Using PBEsol in Quantum ESPRESSO, the lattice parameter a of LiH (rock salt) is calculated at several values of the pressure until it comes to 3.84 Å, within 0.02 Å. Possible runs are restricted to the settings 0, 5, 10 and 20 GPa.

A first calculation at 0 GPa gives 3.98 Å. So far the result is too high. From physics we know that pressure usually shortens the lattice parameters. Following that, the next run is at 10 GPa, which gives 3.73 Å. Drawing a straight line through the last two points puts the target near 5.6 GPa. We run at 5 GPa, the closest setting, and get 3.83 Å. The result falls within the tolerance. No further runs are needed.